## The Young's modulus across crystals of four elements and the search for a target value

The question: which of 17 crystals of four elements has a Young's modulus of 120.2 GPa, within 8.0 GPa? The Young's modulus is calculated with SevenNet-l3i5 in SevenNet 0.13.0, one candidate at a time. Earlier calculations give the mean nearest-neighbour distance of each candidate. The table lists these values.

```
candidate    structure  mean nearest-neighbour distance (Å)
ZnCd2CuO4         P3m1                                2.048
VFeCu2Sb2         P4mm                                2.652
Ba3Ti2NbO9       P-3m1                                2.199
GeSb2Te2Se2       R-3m                                2.902
HfGeSn2O8         P2/m                                2.016
Pd3PtSiGe3          Pm                                2.509
Sc2GaInSe6          R3                                2.588
MgAg2SnS4         Ama2                                2.468
GeCN2O              Cc                                1.512
HfCoNi2Si4          Pm                                2.355
Zr2V2SiGe         P4mm                                2.635
Sr2AlBiO6       P4/mmm                                2.124
Ba2ZrHfO6       P4/mmm                                2.281
TmAg2B2C        I4/mmm                                1.967
TiTa2RuO8         P2/m                                1.986
Ni3PtSi2Ge2         Pm                                2.346
Lu4MgHgS8        F-43m                                2.583
```

Among crystals of four elements, a larger mean nearest-neighbour distance mostly goes with a lower Young's modulus. Earlier results show this. It guides which candidate to try next.

We start with TiTa2RuO8. The result is 188.7 GPa.

Too high. The next choice is Ba2ZrHfO6, whose mean nearest-neighbour distance is larger, at 2.281 Å. Its result is 232.2 GPa.

The result for Ba2ZrHfO6 moved away from the target, against the rule of thumb. So the mean nearest-neighbour distance is not all that counts. The search continues. We are above the target. We pick a crystal with a larger mean nearest-neighbour distance. That is GeSb2Te2Se2, with 2.902 Å, and it gives 34.0 GPa.

The linear estimate from the last two results is a mean nearest-neighbour distance of about 2.632 Å. Among the remaining candidates, Zr2V2SiGe is nearest, with 2.635 Å. The result is 123.6 GPa.

That crystal meets the target of 120.2 GPa. The search ends after four runs.